We want the biaxial strain in the (001) plane at which the volume per atom of CrCo2CuO4 (C2/m) reaches 10.10 Å³, within 0.01 Å³, and we find it with PBEsol calculations in VASP. The runs are limited to 0, +0.8, +1.6 and +2.4 %, and nothing in between.

Running first at +2.4 %, we get 10.18 Å³.

Right now we are too high. Here the physics helps: stretching a crystal usually gives it more volume. That points us to +1.6 %, which gives 10.10 Å³.

We are within the tolerance now, so we can stop. In total it takes two runs.